The target is a lattice parameter a of 5.17 Å, within 0.03 Å, among 13 crystals of space group Pm-3n. Calculations with r2SCAN in the unnamed code were done for one candidate at a time. The mean atomic mass was already available for all the candidates and is listed below.

```
candidate  mean atomic mass (u)
Ti3Cu                      51.8
Zr3Au                     117.7
Nb3Rh                      95.4
Mo                         96.0
V3Co                       52.9
V3Si                       45.2
V3Sn                       67.9
Ti3Ir                      84.0
Cu3As                      66.4
MgTa3                     141.8
Nb3Sn                      99.4
Ni3HgO4                    55.1
Mo3Si                      79.0
```

Previous results indicate that, for crystals of space group Pm-3n, those with a higher mean atomic mass tend to have a larger lattice parameter a as well. I used this to select the candidates.

1. The first candidate is Zr3Au, and its lattice parameter a comes out as 5.51 Å.
2. As this is too high, a crystal with a lower mean atomic mass was needed, and Ti3Ir, at 84.0 u, gives 5.00 Å.
3. A linear estimate based on the last two results suggests a mean atomic mass of about 95.2 u. Of the remaining crystals, Nb3Rh (95.4 u) lies nearest to this, and its result is 5.15 Å.

This lies close enough to the target of 5.17 Å, so the search ended with this crystal after three runs.